For GeO2 (rutile), the aim is to find the pressure at which the change in volume per atom comes to -2.66 % within 0.10 %. Calculations with LDA, carried out in GPAW, settle the matter. The calculations, however, can be carried out only at the settings 2.5, 5, 7.5 and 10 GPa, and the answer must therefore be sought among these values.

The first run, at 10 GPa, gives -3.45 %. Since the first run used a boundary setting and fell short of the target, there was no choice about the direction in which to proceed. The following run, with 7.5 GPa, gave -2.66 %. That is close enough to -2.66 %, so no further run is needed.